At which biaxial strain in the (0001) plane does the mean nearest-neighbour distance of TaNb4C5 (R-3m) reach 2.2364 Å, within 0.0020 Å? Calculations with PBE in VASP answer this. Runs are possible only at 0, +1.5, +3 and +4.5 %.

A first calculation at +1.5 % returns 2.2513 Å.

It is known that stretching a crystal usually moves its atoms apart. With the current value too high, that points to 0 %, and the run there gives 2.2374 Å.

The target of 2.2364 Å is met within the tolerance, and the search is complete after two runs.